Runs with r2SCAN+D4 in the unnamed plane-wave code were used to locate the share of O replaced by Se at which the volume per atom of Cu2O (Pn-3m) equals 12.52 Å³ to within 0.50 Å³. Only 0, 25, 50, 75 and 100 % are available as settings for the runs.

A first calculation at 100 % returns 22.82 Å³. The first result, taken at the outermost setting, exceeded the target. The search can only move one way from there, so 75 % followed, giving 20.17 Å³. From the last two runs, a linear estimate lands at about 3 %. At 0 %, the closest setting available, the result is 12.62 Å³. The value is acceptably close to 12.52 Å³, so no further runs are needed.